Finding the strain along [001] under uniaxial stress that gives AlAu2 (I4/mmm) the wanted Fermi velocity

We look for the strain along [001] under uniaxial stress at which AlAu2 (I4/mmm) has a Fermi velocity of 11.59 ×10⁵ m/s, within 0.02 ×10⁵ m/s, and run PBEsol calculations in SIESTA 5.4.2 to find it. The workflow accepts only -3, -2, -1 and 0 % as settings, so the answer has to come from this list.

The first run, at −1 %, gives 11.74 ×10⁵ m/s. This is too high, and one run does not show which way to go, so we try −2 % next. It gives 11.60 ×10⁵ m/s. With this result inside the tolerance, the search is complete.